Here are 12 crystals of four elements. We want one whose shear modulus comes to 31.58 GPa, within 4.00 GPa. Candidates are calculated one after another with PBEsol in SIESTA 5.4.2.

Previous work has computed the formation energy for each candidate. The table collects these values.

```
candidate    structure  formation energy (eV/atom)
AlGa2SbAs2        P3m1                     -0.2620
NbVCN            P-6m2                     -0.8631
LaAlPbO4          I4mm                     -2.7376
MgZn2CdO4         P3m1                     -1.7733
Ba2YNbO6         Fm-3m                     -3.3431
ZnBe2CdO4           Pm                     -1.9901
RbKGeF6           P3m1                     -2.9542
ZnCd3Te2Se2       P3m1                     -0.3886
Ba3ZrHf2O9      P4/mmm                     -3.6553
ZnCoSeO           P3m1                     -0.3667
GaTlCu2S4        I-42m                     -0.4785
Ba2ZrHfO6       P4/mmm                     -3.5481
```

Among crystals of four elements, a higher formation energy usually goes with a lower shear modulus. The search uses this as a guide. Starting with LaAlPbO4, we get 70.31 GPa. That is too high, so the next candidate should have a higher formation energy. The choice is MgZn2CdO4, whose formation energy is -1.7733 eV/atom. It gives 29.22 GPa. That makes this crystal the answer. It took two runs to find it.